Search among crystals that contain zinc for a given refractive index

Which of 16 crystals that contain zinc has a refractive index of 2.283, within 0.040? We calculate the refractive index for one candidate at a time with r2SCAN in the unnamed code. Earlier calculations provide the minimum direct gap for all candidates, as listed here.

| candidate | structure | minimum direct gap (eV) |
|---|---|---|
| Mg2Zn2CdO5 | Imm2 | 1.3 |
| MgZn4S5 | Imm2 | 2.9 |
| Ca2ZnN2 | I4/mmm | 1.4 |
| CdZnS2 | P-4m2 | 1.9 |
| ZnF2 | P4_2/mnm | 4.3 |
| Zn3BeS4 | P-43m | 3.4 |
| ZnAl2Se4 | I-4 | 2.9 |
| ZnSe | P4_2/mnm | 2.0 |
| ZnSiO3 | Imm2 | 3.3 |
| ZnGa2O4 | spinel | 3.4 |
| BaZnSO | Cmcm | 3.0 |
| Zn5CdTe6 | P31m | 1.6 |
| ZnSe | wurtzite | 1.9 |
| Ba3Nb2ZnO9 | P-3m1 | 3.6 |
| Zn2SeS | R3m | 2.1 |
| ZnF2 | rutile | 4.3 |

Among crystals that contain zinc, a larger minimum direct gap mostly goes with a lower refractive index. Earlier results show this, and the search uses it.

The search begins with CdZnS2, which gives 2.345. Above the target, so we move to a larger minimum direct gap. Zn2SeS has 2.1 eV and gives 2.423. Zn2SeS goes the wrong way. The minimum direct gap alone does not decide the result. We continue. I need a lower value, so I go to a crystal with a larger minimum direct gap. For MgZn4S5, with 2.9 eV, I get 2.248. The search is complete. This is the crystal it was looking for.